Finding the shear strain between [11-20] and [1-100] that gives BN (P6_3/mmc) the wanted mean nearest-neighbour distance

We're searching for the shear strain between [11-20] and [1-100] that gives BN (P6_3/mmc) a mean nearest-neighbour distance of 1.4483 Å, plus or minus 0.0004 Å, by running optB88-vdW in CP2K at several settings. Runs exist for 0, +0.75, +1.5 and +2.25 %. Those are the only settings we can pick from.

The first run, at 0 %, gives 1.4514 Å. So the opening run was at the edge of the range, and it gave too high a value. There is no room to go further out, which means every remaining candidate is on one side. We take +1.5 % next and get 1.4458 Å.

Using a straight line through the two latest runs, we'd expect the target at about +0.83 %. We run the nearest setting, +0.75 %, and get 1.4486 Å. That is within the tolerance, so the search ends here, after three runs.